## How to set the strain along [010] under uniaxial stress so that GaInAs2 (Cm) reaches a chosen volume per atom

At what strain along [010] under uniaxial stress does GaInAs2 (Cm) reach a volume per atom of 24.717 Å³, to within 0.010 Å³? Calculations with LDA in CP2K can settle this. The choice is limited to -0.8, 0, +0.8 and +1.6 %, so any answer has to be one of those.

The run at 0 % is the starting point, and it yields 24.815 Å³. The value so far is too high. Since stretching a crystal usually gives it more volume, the next setting to try is -0.8 %, and that gives 24.717 Å³. That meets the target within the tolerance, and the search ends here.